The question here is at which biaxial strain in the (001) plane the band gap of SrO (rock salt) reaches 3.375 eV, within 0.009 eV. Calculations with revPBE in FLEUR MaX-R8.1 answer it. The crystal structures themselves had been relaxed beforehand with a different method, PBEsol. Since the calculations can only be done at -3, -2, -1 and 0 %, the question really comes down to which of these settings gets closest.

I started at 0 %, which gives 3.393 eV. Starting at an extreme setting has a useful consequence here: the value was too high, so every remaining candidate lies on the same side. The next run used -2 % and returned 3.304 eV.

Between -2 % and 0 % lies the target, and -1 % lies between them as well. At -1 % the value is 3.348 eV. No setting hits the target. The results for -1 % and 0 %, which are neighbours in the range, bracket 3.375 eV, but neither is within the tolerance. The closer of the two is 0 %, at 3.393 eV. A straight line between them reaches 3.375 eV at about -0.4 %.

The table below collects all of these runs, in the sequence in which they were carried out.

| strain (%) | band gap (eV) |
|---|---|
| 0 | 3.393 |
| -2 | 3.304 |
| -1 | 3.348 |